# A search among single layers for a chosen electron affinity

The task is to identify, from 13 single layers, a crystal whose electron affinity equals 4.906 eV within 0.100 eV. I proceed candidate by candidate, calculating the electron affinity with HSE06 in VASP 6.6.1. The atomic positions and cell shapes are those obtained by an earlier relaxation with PBE.

I begin with the band gap of the candidates, known from earlier calculations and given in the table below.

| candidate | band gap (eV) |
|---|---|
| In8TeSe4S3 | 2.304 |
| PtSn2S6 | 2.421 |
| BiSbSeS2 | 1.172 |
| ZrS2 | 2.021 |
| GeSn2Se6 | 1.128 |
| BaSn2PbF8 | 5.407 |
| Hf2SeS3 | 1.702 |
| AsI3 | 2.872 |
| Ga2In2Te2SeS | 2.002 |
| Zr4Se7S | 1.219 |
| CrMoGe2Te6 | 0.877 |
| ZrHfSeS3 | 1.661 |
| In2ICl | 2.645 |

Among single layers, a larger band gap has mostly gone together with a smaller electron affinity in earlier results, and I let this guide my choice.

1. For BaSn2PbF8, the first candidate, I obtain 1.375 eV.
2. The result is below the target. Moving to a smaller band gap, I took Hf2SeS3, at 1.702 eV, which gives 4.882 eV.

I stop here, since this crystal meets the target of 4.906 eV.